The search determines the biaxial strain in the (001) plane at which the volume per atom of FeB (Pnma) reaches 8.177 Å³ to within 0.010 Å³, using SevenNet-l3i5 calculations in SevenNet 0.13.0. The runs are restricted to -1.2, 0, +1.2 and +2.4 %.

Initially, at 0 %, the value is 7.995 Å³. It is known that stretching a crystal usually gives it more volume. As the value obtained so far is too low, +1.2 % is chosen next and yields 8.085 Å³. A linear estimate places the target at about +2.4 %. The run at the nearest setting, +2.4 %, yields 8.178 Å³. As this lies within the tolerance, no further runs are needed. The search took three runs.